Identifying, among crystals of space group P-62c, a crystal of given formation energy

The task is to find which of 14 crystals of space group P-62c has a formation energy of −2.25 eV/atom, within 0.10 eV/atom. The formation energy is calculated for one candidate at a time with PBE in VASP 6.6.1.

The table below gives the known mean atomic mass of every candidate.

<table>
<tr><th>candidate</th><th>mean atomic mass (u)</th></tr>
<tr><td>Zr3Tl3Co2Rh</td><td>123.07</td></tr>
<tr><td>HfMnPb</td><td>146.88</td></tr>
<tr><td>TaW2N3</td><td>98.44</td></tr>
<tr><td>CaBe3O4</td><td>16.39</td></tr>
<tr><td>Pd6SiGe2</td><td>90.21</td></tr>
<tr><td>Be3PbO4</td><td>37.28</td></tr>
<tr><td>Zr3Ga3Ni2Pt</td><td>88.37</td></tr>
<tr><td>NbAlWN3</td><td>57.62</td></tr>
<tr><td>V3Fe2CoSn3</td><td>75.51</td></tr>
<tr><td>HfMnPt</td><td>142.84</td></tr>
<tr><td>HfCoSn</td><td>118.71</td></tr>
<tr><td>CaMgCuS3</td><td>37.35</td></tr>
<tr><td>BaBe3O4</td><td>28.55</td></tr>
<tr><td>SrBe3O4</td><td>22.33</td></tr>
</table>

Earlier results for crystals of space group P-62c show that those with a higher mean atomic mass mostly have a higher formation energy. This guides the choice of candidates.

BaBe3O4 is calculated first. Its formation energy is −2.71 eV/atom.

Since the value falls short of the target, the search moves to a higher mean atomic mass and takes NbAlWN3 (57.62 u). Its result is −0.64 eV/atom.

A linear estimate from the last two results puts the target near a mean atomic mass of 35.01 u. The nearest remaining candidate is Be3PbO4 (37.28 u), which yields −2.26 eV/atom.

The value is within the tolerance of the target, so this is the crystal that was looked for, and three runs were needed.